The longitudinal speed of sound is calculated with PBEsol in VASP 6.6.1 for one candidate at a time, until one of 12 crystals of space group P-3m1 gives 3.810 km/s within 0.200 km/s. From previous calculations, the mean nearest-neighbour distance is available for each candidate. These values are given below.

| candidate | mean nearest-neighbour distance (Å) |
|---|---|
| Al3Ni2 | 2.4186 |
| Sr2CaBi2 | 3.3314 |
| HfNb2CN2 | 2.2003 |
| LiSbTe2 | 2.9920 |
| Al2Ni | 2.4526 |
| CoCuSn2 | 2.5480 |
| Be2AlRh3 | 2.4195 |
| LiMg2Ag3 | 2.7767 |
| Sn3TeSe2 | 3.0078 |
| Nb4Ru2CN | 2.2987 |
| CaBe2As2 | 2.4350 |
| SrCaO2 | 2.4717 |

Among crystals of space group P-3m1, a larger mean nearest-neighbour distance has mostly been found together with a lower longitudinal speed of sound in earlier calculations, and the search is guided accordingly.

1. First, HfNb2CN2 is calculated. Its longitudinal speed of sound is 7.261 km/s.
2. This is too high, so a crystal with a larger mean nearest-neighbour distance is taken next: LiSbTe2, with 2.9920 Å. It gives 3.300 km/s.
3. The linear estimate based on the last two results is a mean nearest-neighbour distance of 2.8901 Å. LiMg2Ag3, with 2.7767 Å, is the closest candidate left, and 3.986 km/s is obtained.

This matches 3.810 km/s within the tolerance, so the search is concluded with this crystal.